Which biaxial strain in the (10-10) plane brings the minimum direct gap of Al3InO6 (R3) to 3.63 eV, give or take 0.01 eV? The calculations below, done with PBE in CP2K, settle it. As for the grid, it covers -1.5, -0.75, 0, +0.75 and +1.5 % and nothing in between, since no other settings could be run.

At 0 %, the first calculation comes out at 3.58 eV.

The result falls short, but one point can't tell which way to move. At -0.75 %, the second run gives 3.63 eV.

With that, the target is met within tolerance and no further runs are needed.